Suppose we need a Fermi velocity of 10.2 ×10⁵ m/s, within 0.2 ×10⁵ m/s, and have 12 crystals of three elements to choose from. Using vdW-DF-cx in SIESTA, we calculate the Fermi velocity of one candidate after another. Before these calculations, the structures had been relaxed with a different method, PBE. For guidance we use the mean atomic mass, which is known for all candidates:

```json
[
  {"candidate": "CuAuGe2 (P-3m1)", "mean atomic mass (u)": 101.4},
  {"candidate": "AlCoCu2 (Cmmm)", "mean atomic mass (u)": 53.3},
  {"candidate": "NbVN2 (P3m1)", "mean atomic mass (u)": 43.0},
  {"candidate": "AlNiCu2 (Cmmm)", "mean atomic mass (u)": 53.2},
  {"candidate": "VSiGe (I4mm)", "mean atomic mass (u)": 50.6},
  {"candidate": "AlCu2Pt (Cmmm)", "mean atomic mass (u)": 87.3},
  {"candidate": "CoNiPt (Imm2)", "mean atomic mass (u)": 104.2},
  {"candidate": "ZrHfN2 (P-6m2)", "mean atomic mass (u)": 74.4},
  {"candidate": "AlCu2Ir (Cmmm)", "mean atomic mass (u)": 86.6},
  {"candidate": "TaNbC2 (R-3m)", "mean atomic mass (u)": 74.5},
  {"candidate": "FeCoB2 (Amm2)", "mean atomic mass (u)": 34.1},
  {"candidate": "TiMoN2 (P-3m1)", "mean atomic mass (u)": 43.0}
]
```

Among crystals of three elements, a higher mean atomic mass mostly goes with a higher Fermi velocity, according to earlier results. This helps us choose. The first candidate is TaNbC2, with a Fermi velocity of 7.5 ×10⁵ m/s. That is too low, so the next crystal should have a higher mean atomic mass: CuAuGe2, with 101.4 u. It gives 10.1 ×10⁵ m/s. That matches 10.2 ×10⁵ m/s closely enough, and we have found our crystal.